Tuning the transverse strain of MgZnSe2 (Cm) by strain along [001] under uniaxial stress

The transverse strain of MgZnSe2 (Cm) should reach 0.84 % within 0.08 %. The strain along [001] under uniaxial stress is varied to find the point. Method: PBEsol, program: VASP. The choice is limited to -2.4, -1.2, +1.2 and +2.4 %. Runs at other settings are not possible.

Starting point: +2.4 %. Result: -0.81 %. The result is too low. From physics, a crystal that is stretched in one direction usually shrinks across it. That points to -1.2 % as the next setting. -1.2 % gives 0.41 %.

By a straight line through the last two results, the target lies near -2.5 %. -2.4 % is the closest setting available. It yields 0.82 %. The target was 0.84 %. This result is within the tolerance. No further runs are needed.

All runs are listed below in the order they were made.

| strain (%) | transverse strain (%) |
|---|---|
| 2.4 | -0.81 |
| -1.2 | 0.41 |
| -2.4 | 0.82 |